It was to be determined at which pressure the band gap of ZrAl2PbO6 (I-42m) comes to 1.525 eV within 0.020 eV. Calculations were performed with VASP at the revTPSS level. The calculations were based on structures relaxed in advance with r2SCAN. No runs can be carried out except at 0, 5, 10, 15 and 20 GPa.

Initially, 0 GPa was used, and 1.878 eV was obtained.

A value above the target was obtained in the first run, which used a setting at one end of the range. The search is therefore continued on the one remaining side, with 5 GPa. The result is 1.762 eV.

A straight line through the last two runs reaches the target at about 15.2 GPa. The nearest available setting, 15 GPa, was used next and gave 1.559 eV.

The last step went in the right direction but not far enough. The next run was therefore made further on, at 20 GPa, and gave 1.469 eV.

No setting is found that meets the tolerance. The results for the neighbouring settings 15 GPa and 20 GPa enclose the target of 1.525 eV without reaching it closely enough. The best result, 1.559 eV, is recorded for 15 GPa. Linear interpolation gives about 16.9 GPa as the point where the target would be met.